Finding the share of Ba replaced by Sr that gives Ba2HgBi2 (Ibam) a chosen lattice parameter b

The aim is to find the share of Ba replaced by Sr at which the lattice parameter b of Ba2HgBi2 (Ibam) reaches 14.0774 Å, within 0.0300 Å. Calculations with PBEsol in VASP answer this. Runs could be carried out at 0, 25, 50, 75 and 100 % and at no other setting.

Starting at 0 %, the calculation returns 14.4723 Å.

The first run was made at an extreme setting. Its result was too high. This left only the settings on one side as candidates. The next choice was 25 %, which gave 14.3348 Å.

A straight line through the last two runs reaches the target at about 72 %. The nearest available setting is 75 %, which gives 14.0590 Å.

This value is within the tolerance. The search ends after three runs.